### A screen of crystals that contain bismuth for a target formation energy

Among 12 crystals that contain bismuth, one with a formation energy of -0.76 eV/atom is sought. The tolerance is 0.07 eV/atom. Calculations run one by one with GPAW 26.7.0 and PBE. Already known for all candidates is the mean atomic mass. It appears in the table.

| candidate | mean atomic mass (u) |
|---|---|
| SrCuBiS3 (Cmcm) | 76.05 |
| SnBi2Se3 (Immm) | 128.93 |
| RuBiO3 (R3m) | 71.61 |
| Cs4NbBiBr9Cl3 (Cm) | 92.17 |
| NaBiCl2F2 (P4mm) | 56.81 |
| MnCoBi2Sb2 (Pm) | 129.23 |
| In7Au4Bi (Amm2) | 150.05 |
| AlInBiAs (P3m1) | 106.43 |
| InBi (CsCl type) | 161.90 |
| BaBiO3 (C2/m) | 78.86 |
| Li3YBi2 (P-3m1) | 87.95 |
| In3BiAsP (Pm) | 109.89 |

Among crystals that contain bismuth, a higher mean atomic mass mostly goes with a higher formation energy. This rule comes from earlier results. It is used to pick the next candidate.

1. For SrCuBiS3, the first candidate, the formation energy is -0.91 eV/atom.
2. A result that is too low calls for a higher mean atomic mass. The candidate BaBiO3 has 78.86 u. It yields -1.80 eV/atom.
3. The result for BaBiO3 moved away from the target. This runs against the rule of thumb. So the mean atomic mass is not all that counts. The search goes on. A result that is too low calls for a higher mean atomic mass. The candidate SnBi2Se3 has 128.93 u. It yields -0.24 eV/atom.
4. The linear estimate from the last two results is a mean atomic mass of roughly 112.24 u. In3BiAsP, with 109.89 u, is the closest of those left, and its result is -0.11 eV/atom.
5. The step to In3BiAsP went the wrong way. The rule of thumb does not always hold. The mean atomic mass is one factor among others. Since the value is too high, Li3YBi2 is calculated next, its mean atomic mass (87.95 u) being lower. The result is -0.70 eV/atom.

The crystal matches the target within the tolerance. No further candidates are needed.